# Screening crystals that contain strontium for a desired formation energy

The question considered here is which of 9 crystals that contain strontium reaches a formation energy of -0.4408 eV/atom to within 0.0900 eV/atom. Calculations in Quantum ESPRESSO 7.5 with PBEsol address it, candidate by candidate.

Values of the volume per atom, obtained in earlier calculations, are available for all candidates and are given below.

```
candidate      structure  volume per atom (Å³)
BaSrO4              Pmmn                 14.96
NaSr3IrO6           R-3c                 13.81
Sr3AlN3           P6_3/m                 18.71
SrCaHf2O6           P4mm                 13.82
SrSi2             P4_132                 22.77
Sr2ZrSnO6          Fm-3m                 13.71
Sr2ScRuO6          Fm-3m                 12.52
Sr2TiPbO6           P4mm                 14.09
BaSr2Al3Si3H3         R3                 19.05
```

Earlier results for crystals that contain strontium show that those with a larger volume per atom mostly also have a higher formation energy. This tendency guides the choice of candidates here.

The search begins with Sr3AlN3, for which the calculation gives -0.9204 eV/atom. Since the result falls short of the target, the next candidate is chosen with a larger volume per atom. This is BaSr2Al3Si3H3, with a volume per atom of 19.05 Å³, and its calculation yields -0.4805 eV/atom. The result matches the target of -0.4408 eV/atom within the tolerance, so this crystal is identified as the one sought.